Using PBEsol in the unnamed code, we compute the bulk modulus of 10 crystals that contain magnesium one by one until a candidate reaches 164 GPa within 5 GPa. Earlier calculations provide the mean nearest-neighbour distance of each candidate, listed in the following table.

| candidate | mean nearest-neighbour distance (Å) |
|---|---|
| MgNi2Ge (Heusler) | 2.526 |
| Y3MgO (Pm-3m) | 2.587 |
| MgTiO3 (R-3) | 1.899 |
| MgGa2Te2Se2 (C2) | 2.511 |
| MgAlInO4 (R3m) | 1.944 |
| MgHfTa2O8 (P2) | 1.953 |
| MgZnCd2Te4 (Amm2) | 2.713 |
| Mg4AlIn3 (R-3m) | 3.048 |
| MgZn2Cd3Te6 (P31m) | 2.704 |
| CaMg2Sb2 (P-3m1) | 2.917 |

The choice of candidates follows a trend seen in earlier results for crystals that contain magnesium. In these, a larger mean nearest-neighbour distance usually comes with a lower bulk modulus.

The search begins with Mg4AlIn3, which yields 48 GPa. A smaller mean nearest-neighbour distance should raise the result, so we calculate MgGa2Te2Se2, with 2.511 Å, and find 33 GPa. The rule of thumb fails for MgGa2Te2Se2, whose result lies further from the target. The mean nearest-neighbour distance alone thus does not determine the result, and we continue. To bring the value up, we move to MgTiO3, which has a smaller mean nearest-neighbour distance (1.899 Å). Its result is 173 GPa. A linear estimate from the last two results places the target near a mean nearest-neighbour distance of 1.938 Å. The nearest remaining candidate, MgAlInO4 with 1.944 Å, yields 166 GPa. This crystal is therefore the one we look for, and the search ends.